## Crystals that contain tungsten screened for a given density of states near the Fermi level

The task was to find which of 11 crystals that contain tungsten had a density of states near the Fermi level of 0.354 states/eV per atom, within 0.020 states/eV per atom. The density of states near the Fermi level was calculated with r2SCAN in VASP for one candidate at a time. The calculations started from crystal structures that had been relaxed with PBE. The following table lists the mean atomic mass, already known for each candidate.

| candidate | structure | mean atomic mass (u) |
|---|---|---|
| HfWCN | P4/mmm | 97 |
| WMo | P4/mmm | 140 |
| WSiGe | I4mm | 95 |
| NbWSiC | R3m | 79 |
| NbWC | P3m1 | 96 |
| WMo2 | Fmmm | 125 |
| TiW2B6 | R-3m | 53 |
| TaNbW | P3m1 | 153 |
| ReWO6 | P4/mmm | 58 |
| TiWO4 | Imm2 | 49 |
| HfW3Si3Ge | Pm | 111 |

We used a trend seen in earlier results for crystals that contain tungsten: a higher mean atomic mass mostly went with a higher density of states near the Fermi level.

The search began with HfWCN. Its density of states near the Fermi level was calculated as 0.391 states/eV per atom. Because the last result was too high, NbWC, with a lower mean atomic mass of 96 u, was calculated next and gave 0.351 states/eV per atom. This was the crystal we had been looking for, and the search ended there.